**Target in-plane stress of GeTe (R3m) and the biaxial strain in the (0001) plane that yields it**

We search for the biaxial strain in the (0001) plane at which the in-plane stress of GeTe (R3m) reaches -2.3 GPa within 0.2 GPa, using r2SCAN calculations in GPAW. The available settings are limited to -2.4, -1.2, +1.2 and +2.4 %.

We start at +2.4 % and obtain 2.1 GPa. We know that more stretching needs more tensile stress. As the present value is too high, the search continues with -1.2 % and obtains -1.2 GPa. The last two runs define a straight line that meets the target at about -2.4 %. We therefore calculate at -2.4 %, the nearest option, which gives -2.4 GPa. The result meets the target of -2.3 GPa within the tolerance, so the search stops after three runs.